# Tuning the film height of BiTeI (single layer) through the biaxial strain in its plane

At what biaxial strain in its plane does the film height of BiTeI (single layer) reach 3.823 Å, within 0.005 Å? Calculations with LDA in SIESTA answer the question. The calculations could be run only at -0.75, 0, +0.75 and +1.5 %.

At 0 %, the first calculation yields 3.794 Å.

This falls short of the target. With only one run, the right direction is unknown. A second run at +0.75 % gives 3.761 Å.

A linear estimate from the last two runs puts the target near -0.66 %. We run at -0.75 %, the nearest setting. The result is 3.826 Å.

This result is close enough to the target of 3.823 Å. The search is over after three runs.